Screening crystals that contain selenium for minimum direct gap

Among 9 crystals that contain selenium, one with a minimum direct gap of 2.047 eV within 0.070 eV is sought. Candidates are calculated one after another using PBEsol in VASP. For each candidate, the mean atomic mass is available in advance:

<table>
<tr><th>candidate</th><th>structure</th><th>mean atomic mass (u)</th></tr>
<tr><td>Rb2GaInSe4</td><td>I-42m</td><td>84</td></tr>
<tr><td>Mg4CdSe3S2</td><td>I-4m2</td><td>51</td></tr>
<tr><td>In2CdSe4</td><td>I-4</td><td>94</td></tr>
<tr><td>ZnCd3Se2S2</td><td>Cmm2</td><td>78</td></tr>
<tr><td>Ge2Bi2Te3Se2</td><td>Cm</td><td>123</td></tr>
<tr><td>Pb3TeSe2</td><td>P-3m1</td><td>151</td></tr>
<tr><td>ZnTl2GeSe4</td><td>I-42m</td><td>108</td></tr>
<tr><td>Mn2CuBiSe4</td><td>Cm</td><td>87</td></tr>
<tr><td>LiAl2AgSe4</td><td>I-4</td><td>61</td></tr>
</table>

Earlier results for crystals that contain selenium show that those with a higher mean atomic mass mostly have a smaller minimum direct gap. This trend guides the choice of candidates.

ZnCd3Se2S2 is taken first and gives 0.816 eV.

The value lies below the target. The search therefore moves to Mg4CdSe3S2, with a lower mean atomic mass of 51 u, and obtains 1.979 eV.

The result matches the target of 2.047 eV within the tolerance, so this is the crystal that was looked for.